Target: a mean nearest-neighbour distance of 2.746 Å for LuScP2 (P4/mmm), within 0.004 Å. Setting varied: share of P replaced by As. Method: PET-MAD-S 1.6 in UPET 0.3.1. The data set covers 0, 25, 50, 75 and 100 % and no other settings.

First run: at 50 %, 2.719 Å. The result is below the target. A second run at 25 % shows the direction. It gives 2.716 Å.

Going the other way, the next run is at 75 %. It gives 2.748 Å. This is close enough to 2.746 Å. The search is complete.

The table below lists all runs described above, in the order they were made.

```json
[
  {"share replaced (%)": 50, "mean nearest-neighbour distance (Å)": 2.719},
  {"share replaced (%)": 25, "mean nearest-neighbour distance (Å)": 2.716},
  {"share replaced (%)": 75, "mean nearest-neighbour distance (Å)": 2.748}
]
```